The biaxial strain in the (0001) plane at which the mean nearest-neighbour distance of AlBN2 (P3m1) attains 1.651 Å, within 0.001 Å, was located by means of PBE calculations in SIESTA. Runs are available at -2.4, -1.6, -0.8 and 0 % and at no other settings.

We began at 0 %, which yielded 1.655 Å. The current result was too high, and given that stretching a crystal usually moves its atoms apart, the appropriate next setting was -0.8 %. This run returned 1.651 Å. This meets the target: at -0.8 %, the value is 1.651 Å, reached after two runs.